Here the search runs over crystals, not settings: 10 crystals of space group P6_3/mmc that contain gallium, each calculated in turn with PBEsol in VASP 6.6.1, until one has a shear modulus of 12 GPa within 3 GPa.

The table below lists the formation energy of every candidate, taken from earlier calculations.

```
candidate,formation energy (eV/atom)
GaAuO2,-1.2484
Hf2GaC,-0.8302
GaHgO2,-1.2235
GaCuS2,-0.3865
YGaAu,-0.8516
GaAgO2,-1.3277
Li2MgGa,-0.1571
GaInO3,-1.8279
GaCuSe2,-0.1924
GaBiO3,-1.5218
```

Earlier results show a rule for crystals of space group P6_3/mmc that contain gallium: if the formation energy is higher, the shear modulus is mostly lower. The choice follows this rule.

Starting with GaBiO3, we get a shear modulus of 46 GPa. The result is above the target, so we move to a higher formation energy. The crystal YGaAu, at -0.8516 eV/atom, gives 53 GPa. The result for YGaAu moved away from the target, against the rule of thumb, so formation energy is not all that counts. We continue the search. Since the value is too high, the next candidate has a higher formation energy: Li2MgGa with -0.1571 eV/atom, giving 13 GPa. So this is the crystal we wanted, found after three runs.